We search 9 crystals of space group R-3m that contain platinum for a density of states near the Fermi level of 1.762 states/eV per atom, within 0.060 states/eV per atom, calculating one candidate at a time with LDA in VASP. Earlier calculations give the mean nearest-neighbour distance of each candidate:

```
candidate   mean nearest-neighbour distance (Å)
PdPt                                       2.73
NiPt2IrSi2                                 2.39
Fe3Pt                                      2.50
AlCu6Pt                                    2.46
CoPtSi4                                    2.31
CoPt                                       2.60
Li2Zn4PdPt                                 2.56
NiPt                                       2.58
CoPtO2                                     1.90
```

For crystals of space group R-3m that contain platinum, earlier results link a larger mean nearest-neighbour distance to a higher density of states near the Fermi level in most cases. We let this steer the search. First we calculate CoPtO2, which gives a density of states near the Fermi level of 0.205 states/eV per atom. That is too low, so we turn to a crystal with a larger mean nearest-neighbour distance: Fe3Pt, with 2.50 Å. It gives 0.933 states/eV per atom. The result falls short, so we pick PdPt, whose mean nearest-neighbour distance is larger at 2.73 Å. We obtain 1.787 states/eV per atom. This crystal meets the requirement, and we end the search.